Which strain along [1-100] under uniaxial stress sets the minimum direct gap of MoS2 (P6_3/mmc) to a given value

Target: minimum direct gap of MoS2 (P6_3/mmc) equal to 1.61 eV within 0.01 eV, varying strain along [1-100] under uniaxial stress. Method PBE+D3(BJ), code GPAW 26.7.0. There are no runs outside -2, -1, 0, +1 and +2 %, so intermediate settings cannot be checked.

Starting at 0 % gives 1.69 eV.

That is too high, and one run does not show which direction helps, so I ran −1 % as well: 1.73 eV.

The last two runs, joined by a straight line, reach the target at roughly +2.0 %. At +2 %, the nearest possible setting, the result is 1.61 eV.

That is close enough to 1.61 eV to be within the tolerance, so no further runs are needed.

All runs described above, in the order they were made:

```
strain (%)  minimum direct gap (eV)
0                              1.69
−1                             1.73
2                              1.61
```